The question is which share of Ta replaced by V gives TaN (WC type) a volume per atom of 10.598 Å³, allowing 0.100 Å³. It is settled by PBEsol calculations in the unnamed plane-wave code. Runs exist for 0, 33.3, 66.7 and 100 % only.

The first run, at 33.3 %, gives 9.949 Å³. Since one run cannot show the direction, a second is made at 100 % after this low value. It returns 8.338 Å³. On a straight line through the previous two results the target falls at about 6 %. Running at 0 %, the nearest setting, gives 10.628 Å³. With that, the result lies within the tolerance, and the search stops after three runs.